The biaxial strain in the (0001) plane is varied until the volume per atom of SiP2O7 (P6_3/m) equals 11.70 Å³ to within 0.04 Å³. Each run is a calculation with PBEsol in VASP. Runs can be carried out at -2, -1, 0, +1 and +2 % only.

The search begins at +2 %, where the result is 12.13 Å³.

With the value too high, the relation that stretching a crystal usually gives it more volume determines the side on which to continue. The run at 0 % returns 11.72 Å³. This result is within the tolerance, and the search ends after two runs.